Which of 14 crystals of space group P3m1 that contain rhodium has a density of 10.27 g/cm³, within 0.40 g/cm³? Calculations with PBEsol in Quantum ESPRESSO 7.5, one candidate at a time, can find out.

Already on hand for all candidates is the mean atomic mass, given below.

| candidate | mean atomic mass (u) |
|---|---|
| Co2NiRh | 69.9 |
| Rh3Ru7 | 101.6 |
| Pt2RhIr | 171.3 |
| Pt5Rh2Ru7 | 134.9 |
| NiPtRh2 | 114.9 |
| Co2RhRu | 80.5 |
| Al3CoNiRh | 50.2 |
| Al3NiRhIr | 72.5 |
| NiRh2Ru | 91.4 |
| RhPbAsP | 104.0 |
| AlRhRu | 77.0 |
| AlRhIr | 107.4 |
| Al3CoRh | 48.6 |
| Al3NiPtRh | 72.9 |

Guided by earlier results for crystals of space group P3m1 that contain rhodium, the search relies on the finding that those with a higher mean atomic mass mostly show a higher density.

A calculation for Al3CoRh opens the search and yields 5.66 g/cm³. Since the value is below the target, NiRh2Ru follows, its mean atomic mass of 91.4 u being higher. It returns 11.83 g/cm³. Joining the last two results with a straight line points to a mean atomic mass of roughly 80.6 u. That makes Co2RhRu, with 80.5 u, the next choice. It returns 11.06 g/cm³. A linear estimate aims at a mean atomic mass of about 69.3 u, and Co2NiRh, at 69.9 u, is the nearest candidate remaining. It gives 10.15 g/cm³. This crystal fits, and the search ends here.